# Search over biaxial strain in the (001) plane for the mean nearest-neighbour distance of TiGeO4 (F-43m)

Target for TiGeO4 (F-43m): mean nearest-neighbour distance of 1.7563 Å, tolerance 0.0006 Å. The setting varied is biaxial strain in the (001) plane. Calculations use PET-OMat-S in UPET. Only -4.5, -3, -1.5 and 0 % are open for calculation.

Run 1: -3 %, result 1.7524 Å. Current result: too low. Because stretching a crystal usually moves its atoms apart, 0 % is the setting to try next. The run gives 1.7601 Å. Drawing a line through the last two results gives about -1.5 %. At -1.5 % the result is 1.7561 Å. This result is close enough to 1.7563 Å, and the search ends.